**Picking one of the crystals that contain aluminium by its elastic constant C33**

The goal is an elastic constant C33 of 128.98 GPa, within 9.00 GPa, among 12 crystals that contain aluminium. The candidates are calculated one by one with PET-OMat-S in UPET.

From previous calculations we already know the volume per atom of each candidate. These values are listed here.

<table>
<tr><th>candidate</th><th>structure</th><th>volume per atom (Å³)</th></tr>
<tr><td>AlInAsP</td><td>P3m1</td><td>24.923</td></tr>
<tr><td>Al4Ni5Cu</td><td>P4/mmm</td><td>11.846</td></tr>
<tr><td>NbAlCoNi</td><td>P4mm</td><td>13.040</td></tr>
<tr><td>AlCd2AgS4</td><td>I-42m</td><td>23.833</td></tr>
<tr><td>Al2RhMo</td><td>P4/mmm</td><td>14.470</td></tr>
<tr><td>Al2Ga2InAs5</td><td>R3m</td><td>24.828</td></tr>
<tr><td>AlInSe3</td><td>P6_3/mmc</td><td>25.007</td></tr>
<tr><td>Al3AuRu2</td><td>P4/mmm</td><td>14.359</td></tr>
<tr><td>Al2GaSbAs2</td><td>P3m1</td><td>25.811</td></tr>
<tr><td>Li2AlPTe</td><td>P4/mmm</td><td>19.683</td></tr>
<tr><td>Al2GaIn2N5</td><td>R3m</td><td>12.951</td></tr>
<tr><td>MnAl2</td><td>P4/mmm</td><td>16.007</td></tr>
</table>

Among crystals that contain aluminium, a larger volume per atom has mostly gone together with a lower elastic constant C33 in earlier results. We use this to choose the next candidate. The search begins with Al2GaSbAs2, at 117.66 GPa. Below target. The next choice is AlInAsP, with a smaller volume per atom of 24.923 Å³. Its result is 130.12 GPa. This crystal therefore fulfils the search, which ends after two runs.